**Search among crystals of space group P4/mmm for a specified formation energy**

From a set of 11 crystals of space group P4/mmm, a crystal with a formation energy of -0.45 eV/atom (tolerance 0.10 eV/atom) is sought. The calculations are carried out with PBE in SIESTA, for one candidate at a time. The following table lists the mean nearest-neighbour distance of the candidates, taken from previous calculations.

```
candidate	mean nearest-neighbour distance (Å)
TiAl6W	2.706
Al3Rh	2.668
SrCaZr2O6	2.246
Ca2TiTaO6	2.113
Ba2FeSnO6	2.161
HfNbC2	2.277
FeCoNi5Pd	2.499
CrMoO6	1.846
SrZrSnPbO6	2.243
CdHgS2	2.775
KLaNb2O6	2.184
```

Previous results for crystals of space group P4/mmm suggest that the formation energy is mostly higher when the mean nearest-neighbour distance is larger, and the candidates are chosen accordingly. Calculated first, Ca2TiTaO6 gives a formation energy of -3.09 eV/atom. Too low. The search turns to TiAl6W, whose mean nearest-neighbour distance of 2.706 Å is larger, and finds -0.28 eV/atom. Linear estimation from the two latest results points to a mean nearest-neighbour distance near 2.670 Å. The remaining candidate closest to this is Al3Rh (2.668 Å), for which the result is -0.49 eV/atom. The result is within the tolerance, and the search ends with this crystal.